For ZrN (rock salt), the biaxial strain in the (001) plane giving a volume per atom of 12.47 Å³, within 0.02 Å³, is located through PET-MAD-S 1.6 calculations in UPET 0.3.1. Permitted settings for the runs are -0.75, 0, +0.75 and +1.5 %. Intermediate values are not available.

The search begins at +0.75 %, with a result of 12.32 Å³. Stretching a crystal usually gives it more volume. As the value is too low, +1.5 % is the next setting to try. It gives 12.47 Å³. That meets the target within the tolerance. The search stops here after two runs.